Using PBE in VASP, I looked for the biaxial strain in the (001) plane at which the volume per atom of W2MoSi6 (C2/m) equals 13.02 Å³ to within 0.04 Å³. The settings available to me were limited to -4.5, -3, -1.5 and 0 %.

The first calculation, at 0 %, comes out at 13.65 Å³. So far the value was too high. It is well established that stretching a crystal usually gives it more volume, so the next setting to try was -1.5 %, and it gave 13.34 Å³.

Drawing a straight line through the last two results, I expect the target near -3.0 %. I ran the closest available setting, -3 %, and got 13.04 Å³. Since this is within the tolerance, there was no need for another run.

For completeness, here are all the runs described above, in the order I made them.

| strain (%) | volume per atom (Å³) |
|---|---|
| 0 | 13.65 |
| -1.5 | 13.34 |
| -3 | 13.04 |